We search 10 crystals of the NiAs type for a crystal with a density of states near the Fermi level of 0.713 states/eV per atom, accepting deviations up to 0.010 states/eV per atom. Each candidate is calculated separately with optB88-vdW in VASP. The following table lists the mean atomic mass of each candidate, which is already known.

```
candidate  mean atomic mass (u)
NiBi                        134
PtSb                        158
NiTe                         93
InAs                         95
NiS                          45
MnAs                         65
PdSb                        114
PtSn                        157
NiSb                         90
NiSe                         69
```

Since earlier results for crystals of the NiAs type show a lower density of states near the Fermi level mostly accompanying a higher mean atomic mass, this relation serves as a guide in the search.

The first candidate is PtSn, for which the density of states near the Fermi level comes out as 0.402 states/eV per atom. To raise the value toward the target, a crystal with a lower mean atomic mass is chosen next: MnAs, at 65 u, which gives 0.715 states/eV per atom. The crystal therefore matches the target within the tolerance and is the one the search was looking for.